### Searching crystals of space group C2/c for a given volume per atom

Which of 14 crystals of space group C2/c has a volume per atom of 11.5 Å³, within 0.2 Å³? To answer this, the candidates are calculated one at a time with PBE+U in VASP.

The table below lists the mean atomic mass of each candidate. These values are already known.

| candidate | mean atomic mass (u) |
|---|---|
| MnNi2Ag6O6 | 61.04 |
| SrMnSi2O6 | 29.47 |
| CaFe4O7 | 31.29 |
| Na2MnCrO4 | 27.11 |
| Sr3ScMnO6 | 41.70 |
| K2CoNiO3 | 34.83 |
| Cs3Mn2O2F7 | 48.11 |
| VCoBi2O6 | 62.38 |
| BaMn2F7 | 38.02 |
| BaScNiF7 | 37.40 |
| Zn2FeO3 | 39.10 |
| LiCrGe2O6 | 30.02 |
| NaVSiO5 | 22.75 |
| SrMnAgF6 | 40.49 |

For crystals of space group C2/c, a higher mean atomic mass mostly goes with a larger volume per atom. The search uses this as a guide.

First, Na2MnCrO4 is calculated. The result is 10.8 Å³. Since this is too low, LiCrGe2O6 is chosen next. Its mean atomic mass, 30.02 u, is higher. It gives 11.6 Å³. This is the crystal that was looked for. The search ends here.